The aim is to determine the biaxial strain in the (001) plane for which NiRu3 (Pmm2) attains a mean nearest-neighbour distance of 2.5456 Å, within a tolerance of 0.0020 Å. The calculations are carried out in GPAW 26.7.0 with PBEsol. Calculations are available only at the following settings: -1.5, -0.75, 0, +0.75 and +1.5 %.

At 0 %, the initial calculation yields 2.5691 Å. So far the result is too high. It is known that stretching a crystal usually moves its atoms apart. The search therefore moves to −1.5 %, which yields 2.5449 Å. This lies within the tolerance around the target of 2.5456 Å, and the search ends after two runs.